## A crystal of specified band gap from crystals of the NiAs type

Target: a band gap of 4.0 eV within 0.2 eV, among 8 crystals of the NiAs type. Each candidate is calculated in turn with r2SCAN+SOC in VASP. The crystal structures were relaxed beforehand with r2SCAN. Already known for all candidates is the mean atomic mass:

| candidate | mean atomic mass (u) |
|---|---|
| MgS | 28.2 |
| BAs | 42.9 |
| MgTe | 76.0 |
| MgO | 20.2 |
| PtTe | 161.3 |
| NiAs | 66.8 |
| MgSe | 51.6 |
| FeTe | 91.7 |

The choice is guided by earlier results for crystals of the NiAs type: where the mean atomic mass is higher, the band gap is mostly smaller.

First candidate: MgTe, giving 1.1 eV. This is too low, so a crystal with a lower mean atomic mass comes next: MgO, with 20.2 u. It gives 5.4 eV. A linear estimate from the last two results places the target near a mean atomic mass of 38.4 u. The closest remaining candidate is BAs, at 42.9 u, giving 0.0 eV. The last two results, joined by a straight line, reach the target at a mean atomic mass of about 26.1 u. Of the remaining crystals, MgS with 28.2 u is closest. It gives 4.0 eV. The value falls inside the tolerance, so the search stops with this crystal.